**Screening crystals of three elements for a target volume per atom**

This search goes through 9 crystals of three elements to find one with a volume per atom of 25.8 Å³ within 0.4 Å³. The calculations use PBE+D3(BJ) in VASP 6.6.1, one crystal at a time.

The following table lists the candidates together with their known mean atomic mass.

```
candidate                   mean atomic mass (u)
Be2SbI (P3m1)                                 67
Bi2Te2S (R-3m)                               141
MoSnTe4 (P2_1/m)                             121
CsCdBr3 (cubic perovskite)                    97
NbSnS4 (P-3m1)                                57
GaSbTe3 (R3m)                                115
YMoSe3 (P3m1)                                 84
HfSnTe4 (P2/m)                               135
PbGeO3 (Cmcm)                                 66
```

The choice of candidates is guided by earlier results for crystals of three elements, in which a higher mean atomic mass mostly came with a larger volume per atom. For Be2SbI, the first crystal calculated, the result is 24.1 Å³. The result lies below the target. We therefore move to a higher mean atomic mass and calculate YMoSe3 (84 u), which yields 25.7 Å³. The search is complete after two runs, with this crystal as the result.